**Pressure and the minimum direct gap of H2C3S2 (P2_1/c)**

Calculations with r2SCAN+D3(BJ) in the unnamed code show at which pressure the minimum direct gap of H2C3S2 (P2_1/c) comes to 0.871 eV, within 0.030 eV. The calculations can be done at 0, 1.5, 3, 4.5 and 6 GPa only.

First, a run at 0 GPa. It gives 1.416 eV. The search started from an extreme setting. That run gave a value that was too high. All remaining settings therefore lie on one side. The next choice was 3 GPa, which gave 1.090 eV. A straight line through the last two runs reaches the target at about 5.0 GPa. The nearest available setting is 4.5 GPa. It gives 0.977 eV. A linear estimate from the last two runs points to about 5.9 GPa. We run the closest setting, 6 GPa, and get 0.879 eV. The value falls within the tolerance. The search took four runs in all.